# Finding the thickness of a film with (010) faces that gives ZrHf3CN (Amm2) a chosen surface energy

For ZrHf3CN (Amm2), which thickness of a film with (010) faces gives a surface energy of 1.893 J/m², within 0.008 J/m²? We answer this with calculations in UPET, using PET-OMat-S. Only the settings 3.8, 7.5, 11.3 and 15.1 Å are available for calculation.

We begin at 7.5 Å, which gives 1.731 J/m². The value is too low. A single run cannot tell us in which direction to move, so we try 15.1 Å next, which gives 1.722 J/m².

The direction was wrong, so we try 3.8 Å, on the opposite side. The result is 1.892 J/m². The result falls within the tolerance, so no further runs are needed. In all, three runs were made.

All of the runs set out above are collected in the following table, in the order in which they were made.

```
thickness (Å),surface energy (J/m²)
7.5,1.731
15.1,1.722
3.8,1.892
```